Finding the strain along [100] under uniaxial stress that gives AgNO2 (Imm2) its wanted minimum direct gap

Calculations with rVV10 in the unnamed code tell us at which strain along [100] under uniaxial stress the minimum direct gap of AgNO2 (Imm2) equals 1.670 eV within 0.005 eV. The available runs use -1.2, 0, +1.2 and +2.4 %, and nothing lies in between.

We start at 0 % and obtain 1.615 eV. We need a second point, because the value is too low and one run does not show the way. At −1.2 % we get 1.581 eV. A straight line through the last two runs reaches the target at about +1.9 %. The nearest available setting is +2.4 %, and it gives 1.672 eV. This meets the target of 1.670 eV within the tolerance, after three runs in total.